Finding the biaxial strain in the (001) plane that gives HfVO4 (I-4m2) a chosen mean nearest-neighbour distance

At what biaxial strain in the (001) plane does the mean nearest-neighbour distance of HfVO4 (I-4m2) come to 1.974 Å, give or take 0.001 Å? This search answers the question with PET-OMat-S calculations run in UPET. Runs are available at -3, -2, -1 and 0 % and at no other settings.

Starting at −3 %, we get a result of 1.966 Å. The value obtained so far is too low. Since stretching a crystal usually moves its atoms apart, the next run uses −2 %, which gives 1.974 Å. This is within the tolerance, so the search is complete.